Finding the pressure that gives Ga2BP3 (Imm2) a chosen band gap

We want to know the pressure at which Ga2BP3 (Imm2) has a band gap of 0.732 eV, to within 0.020 eV. The runs below were done with r2SCAN in the unnamed code. Keep in mind that runs exist for 0, 5, 10 and 20 GPa only.

The first run, at 0 GPa, gives 1.040 eV. With the first run at the edge of the range and its value too high, there is just one direction left. We continue with 10 GPa and obtain 0.885 eV. The last two runs, joined by a straight line, point to about 19.9 GPa. The nearest available setting is 20 GPa. It gives 0.732 eV. With this result the target of 0.732 eV is met, and the search ends.

For reference, all of these runs are collected in the following table, in the order they were carried out.

```
pressure (GPa),band gap (eV)
0,1.040
10,0.885
20,0.732
```